At what biaxial strain in the (001) plane does NiPS3 (C2/m) reach a density of 3.39 g/cm³, to within 0.01 g/cm³? Calculations with PBE+D3(BJ) in VASP 6.6.1 answer this. The runs are restricted to 0, +1, +2 and +3 %. No other settings can be used.

At 0 %, the first value obtained is 3.50 g/cm³. So far the result is too high, and we know that stretching a crystal usually lowers its density. That points to +2 % as the next setting. It gives 3.39 g/cm³. The result lies within the tolerance, which ends the search after two runs.